The pressure is varied until the lattice parameter a of NbWAsP3 (Cm) equals 8.72 Å to within 0.01 Å. Each run is a calculation with PET-OMAD-S in UPET. Calculations are available only at the following settings: 0, 4, 8 and 16 GPa.

An initial calculation at 0 GPa yields 8.81 Å. The present value is too high. As pressure usually shortens the lattice parameters, the appropriate next setting is 4 GPa. The calculation at this setting gives 8.76 Å.

Fitting a straight line to the two most recent runs gives an estimate of about 7.2 GPa. The nearest setting that can be used is 8 GPa, where the result is 8.72 Å. This result is within the tolerance, and the search ends after three runs.